Finding a crystal with a given maximum zone-centre phonon frequency without LO shift among crystals of space group Fm-3m

I search 12 crystals of space group Fm-3m for a maximum zone-centre phonon frequency without LO shift of 636.7 cm⁻¹, within 20.0 cm⁻¹, calculating each candidate in turn with PBEsol in the unnamed plane-wave code. The mean atomic mass of all candidates is known beforehand. It is given in the following table.

| candidate | mean atomic mass (u) |
|---|---|
| GeF3 | 32.41 |
| Nb3Mo | 93.67 |
| Ca6AuSiN2 | 49.35 |
| SnF3 | 43.93 |
| Cs2AgPdF6 | 59.41 |
| SiF3 | 21.27 |
| TiCoF6 | 27.60 |
| InCu6Sn | 76.85 |
| Cs2LiSbI6 | 115.59 |
| Cs2PtCl6 | 74.84 |
| AlAg7 | 97.76 |
| PbF3 | 66.05 |

The choice follows what earlier results show for crystals of space group Fm-3m, namely that the maximum zone-centre phonon frequency without LO shift tends to fall as the mean atomic mass rises.

The search begins with InCu6Sn. Its maximum zone-centre phonon frequency without LO shift is 228.8 cm⁻¹. Below the target. A crystal with a lower mean atomic mass comes next, TiCoF6 with 27.60 u, giving 625.6 cm⁻¹. With this crystal the search is complete after two runs.